Which of 9 crystals of space group Imm2 has a band gap of 0.31 eV, to within 0.05 eV? To find out, the band gap is calculated for one candidate at a time with LDA in GPAW 26.7.0.

The table below gives the mean atomic mass, already known, for each of the candidates.

| candidate | mean atomic mass (u) |
|---|---|
| Al2InAsP2 | 51 |
| SrCaTa2O6 | 59 |
| GeSb2Te2Se2 | 104 |
| SiGe | 50 |
| In2S3 | 65 |
| WMo2TeO12 | 43 |
| CrWMo2O12 | 39 |
| Al3AsP2 | 36 |
| Sc3AlInN5 | 35 |

For crystals of space group Imm2, past results indicate that the mean atomic mass and the band gap tend to move in opposite directions. A higher mean atomic mass therefore points to a smaller band gap, which informs the next choice.

We start with GeSb2Te2Se2, which gives 0.00 eV. Too low, so we turn to a lower mean atomic mass, choosing SrCaTa2O6 (59 u), which gives 0.00 eV. The last result is too low. Going to a lower mean atomic mass means SiGe, with 50 u, and its result is 0.35 eV. With that result, the search has found its crystal, after three runs.